Finding a crystal with a chosen effective hole mass among crystals of space group C2/m

Which of 8 crystals of space group C2/m has an effective hole mass of 0.762 mₑ, within 0.020 mₑ? We calculate the effective hole mass for one candidate at a time. Each run uses PBE+D3(BJ) in VASP.

For each candidate, the minimum direct gap is already known from previous calculations. The table collects them.

| candidate | minimum direct gap (eV) |
|---|---|
| TiSn4S10 | 0.673 |
| ZrSn2S6 | 0.809 |
| ZrHfN2Cl2 | 2.328 |
| CaMg2Cl6 | 5.103 |
| HfSnSe4 | 0.726 |
| Ga3Te2Se | 0.767 |
| MoSeS | 1.335 |
| HfSn3S8 | 0.931 |

We know something about crystals of space group C2/m from earlier results. Their minimum direct gap and effective hole mass mostly rise together. So a candidate with a larger minimum direct gap likely has a larger effective hole mass. We start with TiSn4S10. The result is 0.498 mₑ. We are below the target. Next is ZrHfN2Cl2, with a larger minimum direct gap of 2.328 eV. Its result is 0.955 mₑ. A linear estimate from the last two results points to a minimum direct gap near 1.629 eV. The closest remaining candidate is MoSeS (1.335 eV). The result is 0.842 mₑ. The result is above the target. The next candidate should have a smaller minimum direct gap. We take HfSn3S8, whose minimum direct gap is 0.931 eV. It gives 0.547 mₑ. The search ends here without a match. Based on the results so far and the rule that guided the search, the wanted crystal should have a minimum direct gap between 0.931 eV and 1.335 eV. None of the untried candidates has a minimum direct gap in that range. The closest result was that of MoSeS, with 0.842 mₑ. The search took four runs in total.